Among 14 crystals of space group P-31m that contain oxygen, I searched for the one whose density is 5.24 g/cm³, with a tolerance of 0.10 g/cm³. I calculated the density for each candidate in turn using r2SCAN in VASP. Since the mean atomic mass was already available for all candidates, I collected it in this table.

| candidate | mean atomic mass (u) |
|---|---|
| LiAlPb2O6 | 54.43 |
| PdAs2O6 | 39.14 |
| GaSiO3 | 29.16 |
| LiGaPb2O6 | 58.71 |
| Nb2PbO6 | 54.33 |
| BaMo2O6 | 47.25 |
| SrPt2O6 | 63.75 |
| BaSb2O6 | 52.98 |
| SrRu2O6 | 42.86 |
| SrAs2O6 | 37.05 |
| MgW2O6 | 54.22 |
| SrNi2O6 | 33.44 |
| Mn6O | 49.38 |
| CaTa2O6 | 55.33 |

I chose the next candidate based on earlier results for crystals of space group P-31m that contain oxygen, where a higher mean atomic mass usually comes with a higher density. My first calculation was for SrAs2O6, with a result of 4.92 g/cm³. This was too low, so I chose a crystal with a higher mean atomic mass next: SrRu2O6, whose mean atomic mass is 42.86 u. It gave 5.21 g/cm³. I took this crystal as the answer, having made two runs.